The share of Si replaced by Ge at which ZrSi2 (Cmcm) reaches a target lattice parameter c

The aim is to find the share of Si replaced by Ge that gives ZrSi2 (Cmcm) a lattice parameter c of 7.6907 Å, to within 0.0040 Å. We run calculations with PBEsol in the unnamed plane-wave code to find it. The runs are limited to 0, 12.5, 62.5, 87.5 and 100 %.

We start at 87.5 %. The result is 7.6839 Å. The value is too low. With only one run, we do not know which direction helps. We try 62.5 % next and get 7.6410 Å.

The last step moved away from the target. We try 100 % instead, on the other side. This gives 7.6932 Å. This is within the tolerance of the target, so the search ends.